The aim is to locate the pressure for which YScGaAu (P-43m) has a density of 8.619 g/cm³, accurate to 0.020 g/cm³, and VASP 6.6.1 calculations at the PBEsol level serve this purpose. Only the settings 0, 1.5, 3 and 6 GPa are accessible to the calculations, which restricts the comparison to these points.

A calculation at 0 GPa provides the starting value of 8.114 g/cm³.

The result so far was too low, and since pressure raises the density, the next run used 1.5 GPa, which gave 8.244 g/cm³.

On a linear estimate the target lies at about 5.8 GPa, and at 6 GPa, the nearest setting available, one obtains 8.605 g/cm³.

This lies within the tolerance, and the search ended there.